Setting the maximum zone-centre vibration frequency of Si3Ge4Sn (Amm2) by adjusting the share of Si replaced by Pb

The task is to find the share of Si replaced by Pb that brings the maximum zone-centre vibration frequency of Si3Ge4Sn (Amm2) to 337 cm⁻¹ within 9 cm⁻¹. I use PET-MAD-S 1.6 in UPET 0.3.1 for each run. Only the following settings can be computed: 0, 33.3, 66.7 and 100 %.

I start at 0 %, which gives 395 cm⁻¹. Starting from the extreme setting gave a value that is too high, so I move inward to 33.3 %. The result is 379 cm⁻¹.

That moved toward the target but fell short. I continue to 100 % and get 209 cm⁻¹. I choose 66.7 %, which lies between 33.3 % and 100 %, because the target lies between their results. This gives 339 cm⁻¹. With this I have met the target of 337 cm⁻¹ after four runs.